# Control of volume per atom in Nb2Ag2Se3O3 (R3) by pressure

The objective is a volume per atom of 17.8 Å³ for Nb2Ag2Se3O3 (R3), to within 0.2 Å³, by adjusting the pressure. Each run is a SevenNet-l3i5 calculation in SevenNet. Only the following settings can be evaluated: 0, 4, 8 and 16 GPa.

An initial run is made at 0 GPa and gives 19.0 Å³.

With the result too high, the next setting is chosen on the side indicated by physics: pressure lowers the volume per atom. The run at 4 GPa returns 17.7 Å³. This is within the tolerance of the target, and the search ends.